**Searching among crystals of space group C2/m for a crystal with a chosen maximum zone-centre phonon frequency without LO shift**

This workflow searches 10 crystals of space group C2/m for one whose maximum zone-centre phonon frequency without LO shift equals 890.0 cm⁻¹ to within 20.0 cm⁻¹, calculating candidates one after another with r2SCAN in the unnamed plane-wave code.

Each candidate's volume per atom has been calculated before, and the table below summarizes these results.

```
candidate   volume per atom (Å³)
Ca2Nb2O7                  15.988
GaBSb2                    19.659
Sc2S3                     21.360
Sc2GaIn2N5                11.521
Sc2O3                     12.025
Sc2Se3                    24.340
YNbO4                     15.294
AlWO4                      9.896
Ba2TaBiO6                 15.771
BaW2S6                    25.270
```

Among crystals of space group C2/m, earlier results show that those with a larger volume per atom mostly have a lower maximum zone-centre phonon frequency without LO shift. This guides the choice of the next candidate.

1. Beginning with Sc2Se3, the workflow obtains a maximum zone-centre phonon frequency without LO shift of 300.5 cm⁻¹.
2. With the last result too low, Sc2O3 is chosen next for its smaller volume per atom of 12.025 Å³. Its calculation gives 676.9 cm⁻¹.
3. Since the result lies below the target, a crystal with a smaller volume per atom is taken next: AlWO4, at 9.896 Å³, which gives 895.0 cm⁻¹.

This crystal is therefore the one the search was looking for, and the search ends after three runs.